### Finding a crystal with a set formation energy among crystals that contain niobium

Among 12 crystals that contain niobium, one with a formation energy of −1.96 eV/atom is sought. The tolerance is 0.09 eV/atom. Candidates are calculated one after another with PBE in CP2K 2026.2.

Earlier calculations give the mean nearest-neighbour distance for every candidate. They are listed below.

| candidate | structure | mean nearest-neighbour distance (Å) |
|---|---|---|
| Nb2PbAs2O9 | I4/mmm | 2.0442 |
| TiNbPb2O6 | P4/mmm | 2.1644 |
| TaNbSe5 | Amm2 | 2.5253 |
| NbAlCo2 | P4/mmm | 2.5257 |
| TiNbSiC | R3m | 2.2925 |
| Ta3NbAs4P4 | Cm | 2.5390 |
| Zr2HfNbS8 | Pmm2 | 2.5350 |
| Na2NbBiO6 | R3 | 2.0859 |
| NaLiNb2O6 | R3 | 1.9787 |
| Zr2Ta3NbSn2 | Pm | 2.7765 |
| Li2NbOsO6 | R3 | 1.9669 |
| Sr4NbSbO8 | C2/m | 2.1997 |

Among crystals that contain niobium, a larger mean nearest-neighbour distance mostly goes with a higher formation energy. The search uses this to pick candidates. Candidate 1 is Nb2PbAs2O9, with a formation energy of −1.67 eV/atom. Too high a value calls for a smaller mean nearest-neighbour distance. The next candidate is Li2NbOsO6, at 1.9669 Å. The result is −1.92 eV/atom. The tolerance is met. The search ends after two runs.